Search for a prescribed bulk modulus among crystals that contain lanthanum

Among 17 crystals that contain lanthanum, we seek one with a bulk modulus of 100.0 GPa ± 5.0 GPa, computing candidates in turn with MACE-MPA-0 using MACE.

Previously calculated mean nearest-neighbour distances of the candidates are given below.

```
candidate           mean nearest-neighbour distance (Å)
La2CoNiS6 (R-3)                                   2.438
LaScAs2O8 (I-4m2)                                 1.829
AcLa (P4/mmm)                                     3.864
LaYTa2O8 (P2)                                     2.006
LiLaSn2O6 (P4/mmm)                                2.190
Sr2LaTaP4 (C2/m)                                  2.747
LaY7H8O8 (P4mm)                                   2.287
LaTaTe4 (Cmc2_1)                                  2.826
LaLuAl2O6 (P-3m1)                                 1.951
LaScO3 (P2/m)                                     2.202
LaTaO4 (P2/c)                                     2.017
LaNbS4 (C2/c)                                     2.446
K2La2BiSb (Imm2)                                  3.365
LaLuSc2O6 (R3)                                    2.151
La6LuYO12 (R-3)                                   2.311
La2LuYO6 (Pm)                                     2.289
LaB5C (P4mm)                                      1.833
```

Earlier results show that crystals that contain lanthanum with a larger mean nearest-neighbour distance mostly have a lower bulk modulus. The selection follows this trend.

For LaScAs2O8, the first candidate, the bulk modulus is 111.1 GPa.

Too high. A larger mean nearest-neighbour distance is needed, so LaYTa2O8 (mean nearest-neighbour distance 2.006 Å) is calculated, giving 127.8 GPa.

Against the rule of thumb, the value for LaYTa2O8 moved away from the target. The mean nearest-neighbour distance is therefore only a partial guide, and the search proceeds. Since the value lies above the target, we turn to La6LuYO12, whose mean nearest-neighbour distance is larger at 2.311 Å. It gives 110.0 GPa.

Joining the last two results by a straight line gives a mean nearest-neighbour distance of about 2.482 Å for the target. LaNbS4, with 2.446 Å, is nearest and gives 57.3 GPa.

Since the value lies below the target, we turn to La2CoNiS6, whose mean nearest-neighbour distance is smaller at 2.438 Å. It gives 97.2 GPa.

The search stops here: this is the crystal sought.